At which strain along [0001] under uniaxial stress does the minimum direct gap of Zn2SeS (R3m) come to 2.638 eV, within 0.009 eV? Calculations with GLLB-SC, carried out in GPAW 26.7.0, are used to answer this. The geometries used here come from a relaxation carried out beforehand with PBEsol. The settings for which runs can be made are limited to -0.8, 0, +0.8 and +1.6 %. Values between or beyond these cannot be calculated.

The initial calculation at 0 % yields 2.691 eV.

As the value exceeds the target and one point gives no direction, a second calculation is carried out at +1.6 %. It yields 2.570 eV.

A straight line through the last two runs reaches the target at about +0.70 %. The nearest available setting is +0.8 %, which gives 2.634 eV.

This lies within the tolerance of the target value, and no further runs are needed.

The table below summarises every run described so far, arranged in the order of execution.

| strain (%) | minimum direct gap (eV) |
|---|---|
| 0 | 2.691 |
| 1.6 | 2.570 |
| 0.8 | 2.634 |